Target: a minimum direct gap of 0.52 eV for In4Se3S (P3m1), within 0.02 eV. Setting varied: biaxial strain in the (0001) plane. Each run is calculated with PBEsol+D3(BJ) in GPAW 26.7.0. These calculations start from structures relaxed with another method, PBE+D3(BJ). Runs are available only at the following settings: -2, -1, 0 and +1 %.

A first calculation at +1 % gives 0.19 eV. With the first run at an end of the range and its value too low, only one direction is left to explore. The workflow continues with 0 %: 0.35 eV. The last two runs define a straight line that meets the target at about -1.1 %. The nearest possible setting, -1 %, yields 0.52 eV. That lies within the tolerance, which ends the search.